## Maximum zone-centre phonon frequency without LO shift of AlFe3 (Fm-3m) as a function of pressure

For AlFe3 (Fm-3m), the pressure is sought that gives a maximum zone-centre phonon frequency without LO shift of 367 cm⁻¹ to within 1 cm⁻¹. Each setting is evaluated with MEAM in LAMMPS 22 Jul 2025. Because the runs were restricted to 0, 2.5, 5 and 10 GPa, intermediate settings are not considered here.

At 0 GPa, the initial calculation yields 339 cm⁻¹. Because the opening run at the extreme end of the range already produced a value below the target, the search could move in one direction only. At 2.5 GPa the result was 346 cm⁻¹. A straight line through the last two runs reaches the target at about 10.0 GPa. The nearest available setting is 10 GPa, which gives 367 cm⁻¹. With this value inside the tolerance, no further runs are needed.